You wanted to know which of the 10 crystals of space group R-3m has an elastic constant C33 of 195.1 GPa, within 10.0 GPa. Since the elastic constant C33 has to be calculated for one candidate at a time, I ran them one after another with PET-OMat-S in UPET. For each candidate, the volume per atom is known from earlier calculations. Here they are:

```
candidate    volume per atom (Å³)
MnCo2Ni2                   10.843
Sc2SeS                     19.215
Cu5Pt                      15.236
CoCuSi4                    13.658
Ge5Te3Se2                  25.288
TaAlW2Mo4                  16.021
MnFe2Ni12Pt                11.389
NiAuS2                     17.746
Mg2SbBr                    27.135
CoNi2RuSi8                 13.636
```

Since earlier results for crystals of space group R-3m show that a larger volume per atom mostly comes with a lower elastic constant C33, I let this guide the choice. The first candidate was Ge5Te3Se2, with an elastic constant C33 of 68.3 GPa. To bring the value up, the next candidate needed a smaller volume per atom, so I took Sc2SeS (19.215 Å³), which gave 135.6 GPa. The last two results, joined by a straight line, point to a volume per atom of about 13.846 Å³. Among the remaining crystals CoCuSi4 is closest, with 13.658 Å³, and it gave 179.3 GPa. From a straight line through the last two results I estimated a volume per atom of about 11.649 Å³, and MnFe2Ni12Pt, at 11.389 Å³, was the closest one still untried. Its result was 347.6 GPa. A linear estimate from the last two results gives a volume per atom of roughly 13.445 Å³, so I took CoNi2RuSi8, the nearest of those left at 13.636 Å³, and got 224.4 GPa. We have now finished five runs without finding a suitable crystal. Taken together, the search rule and the results suggest a volume per atom somewhere between 13.636 Å³ and 13.658 Å³, with 195.1 GPa as the value we were after, but there is no candidate left to try in that range. For reference, the closest value came from CoCuSi4, which gave 179.3 GPa.